For GaN (zinc blende), the biaxial strain in the (001) plane is sought at which its band gap comes to 1.45 eV, within 0.01 eV, by means of PBEsol calculations performed with VASP. Calculations are available only at 0, +0.8, +1.6 and +2.4 %, so the answer can be given only in terms of these settings.

A first calculation at 0 % gives a value of 1.73 eV. With the first run at one end of the range producing a value that was too high, only settings lying on one side were left to examine. Of these, +1.6 % came next, and the result was 1.54 eV. A linear estimate from the two latest runs gives about +2.36 % for the target, and the nearest available setting, +2.4 %, produces 1.45 eV. With this value inside the tolerance, the search is complete, having taken three runs in total.